The goal is an effective hole mass of 0.36 mₑ, with a tolerance of 0.04 mₑ. We go through 8 crystals that contain lead one at a time and calculate the effective hole mass with LDA in PySCF. The crystal structures come from a prior relaxation with rev-vdW-DF2. From earlier calculations, the band gap of every candidate is already known:

| candidate | structure | band gap (eV) |
|---|---|---|
| PbSnS2 | Pmn2_1 | 0.875 |
| CdPbCl4 | P2/m | 3.071 |
| CdPbBr4 | P2/m | 2.516 |
| Sn2Pb2Se3S | Pm | 0.376 |
| PbSnS2 | P2_1/m | 0.783 |
| SnPbSeS | Pm | 0.510 |
| SnPbBr4 | P2/m | 1.927 |
| CaPbCl4 | P4/nmm | 2.909 |

The choice follows a trend in earlier results for crystals that contain lead: where the band gap is larger, the effective hole mass is mostly larger as well. The search begins with CaPbCl4. Its effective hole mass comes out at 1.77 mₑ. The result lies above the target. We move to a smaller band gap and take Sn2Pb2Se3S (0.376 eV), which yields 0.19 mₑ. Joining the last two results by a straight line gives a band gap of roughly 0.649 eV. We take PbSnS2 (P2_1/m) (0.783 eV), the nearest candidate left, and obtain 0.30 mₑ. The last two results suggest, by a linear estimate, a band gap of about 1.005 eV, so the next candidate is PbSnS2 (Pmn2_1) (0.875 eV). Its result is 0.33 mₑ. That identifies the crystal in question, which ends the search after four runs.